# Screening crystals that contain caesium by effective electron mass

Target: an effective electron mass of 0.804 mₑ, within 0.030 mₑ. The candidates are 15 crystals that contain caesium. Their effective electron mass is calculated one by one with PBE in the unnamed plane-wave code. Earlier calculations supply the band gap. The table gives it for every candidate.

```
candidate,structure,band gap (eV)
CsRbPtBr3Cl3,R3m,1.68
CsGaF4,I-4m2,5.62
CsPbI3,cubic perovskite,1.48
Cs9K3In2As6,Pm,0.40
Cs6InAs3,P2_1/m,0.53
Cs2HgPdI6,I4/mmm,0.95
CsK3Pt2C4,P3m1,1.04
Cs2Cd2I3Cl3,P-4m2,0.32
Cs2SnI3Cl3,Fmm2,0.85
CsGaBrF2,Imm2,3.16
Cs2NaPb3I9,P-3m1,1.52
CsS2O6,R-3m,0.78
CsLiCdF4,P4/mmm,3.18
CsAlBrF2,Imm2,2.89
Cs2LiPb3I9,P-3m1,1.53
```

Earlier results for crystals that contain caesium show a trend. Those with a larger band gap mostly have a larger effective electron mass. This guides the choice. The rule applies only to crystals that contain caesium. The first candidate is CsAlBrF2. Its effective electron mass comes out at 1.522 mₑ. The result is too high. Next comes Cs2Cd2I3Cl3, with a smaller band gap of 0.32 eV. Its value is 0.152 mₑ. A linear estimate from the last two results points to a band gap near 1.54 eV. The closest candidate left is Cs2LiPb3I9, with 1.53 eV. Its result is 0.187 mₑ. That is too low. The next candidate has a larger band gap. It is CsRbPtBr3Cl3, with a band gap of 1.68 eV. It gives 0.788 mₑ. This is the crystal sought. The search is complete.